Which of 9 crystals of space group Pmn2_1 has an effective hole mass of 0.249 mₑ, within 0.050 mₑ? The effective hole mass is calculated with PBEsol in GPAW, one candidate at a time.

Previously calculated values of minimum direct gap are as follows.

```
candidate  minimum direct gap (eV)
HfMoO5                        0.74
GaInTeS                       0.99
FeSeS                         1.03
CdSe4S                        0.69
SnSiO4                        2.00
Si3Ge                         0.53
HgGeSe2                       0.47
AlHO2                         5.91
CdPbSe2                       0.95
```

Among crystals of space group Pmn2_1, those with a larger minimum direct gap have mostly had a larger effective hole mass in earlier results, and the search uses this as a guide. The search starts with FeSeS, which gives 0.769 mₑ. Too high. Moving to a smaller minimum direct gap, the next candidate is HgGeSe2 (0.47 eV), with a result of 0.269 mₑ. The search ends here, since this crystal meets the target within the tolerance.